Using r2SCAN in GPAW, we search for the biaxial strain in the (001) plane at which the density of Li2NbSe2 (P-4m2) equals 4.160 g/cm³, give or take 0.006 g/cm³. Calculations are available only at 0, +0.8, +1.6 and +2.4 %, so the answer has to be one of these settings.

The search opens with a run at 0 %, which gives 4.274 g/cm³. At present the result is too high. We know that stretching a crystal usually lowers its density, and this points towards +1.6 %. That setting gives 4.199 g/cm³.

A straight line through the last two runs reaches the target at about +2.43 %. The nearest available setting is +2.4 %, which gives 4.162 g/cm³. This is within the tolerance, so the search ends here.